The question is at which biaxial strain in the (001) plane the band gap of Al4Bi2O9 (Pbam) reaches 2.738 eV, within 0.010 eV. Calculations with PBEsol in VASP 6.6.1 answer it. Each run must use one of the settings -2, -1, 0, +1 and +2 %.

The first run, at 0 %, gives 2.679 eV. The result is too low. A second point is needed to find the direction. At +1 % the value is 2.732 eV. This lies within the tolerance, and the search ends.